# Strain along [010] under uniaxial stress as a control on the volume per atom of WMoSe2S2 (Cm)

The task was to find the strain along [010] under uniaxial stress that brought the volume per atom of WMoSe2S2 (Cm) to 18.713 Å³, within 0.020 Å³. Calculations were done with PBE+D3(BJ) in VASP 6.6.1. Runs were possible only at -0.8, 0, +0.8 and +1.6 %.

The search began at 0 %, with a result of 18.599 Å³. The result so far was too low. It is known that stretching a crystal usually gives it more volume, so +1.6 % was chosen next and gave 18.766 Å³.

From a straight line through the last two points, the target lay at about +1.09 %. The run at +0.8 %, the nearest setting, gave 18.683 Å³. No available setting reached the target of 18.713 Å³ within the tolerance. It lay between the results for the neighbouring settings +0.8 % and +1.6 %, of which +0.8 % was closer at 18.683 Å³. Drawing a straight line between the two gave about +1.09 %.

The runs are listed below in the order in which they were done.

| strain (%) | volume per atom (Å³) |
|---|---|
| 0 | 18.599 |
| 1.6 | 18.766 |
| 0.8 | 18.683 |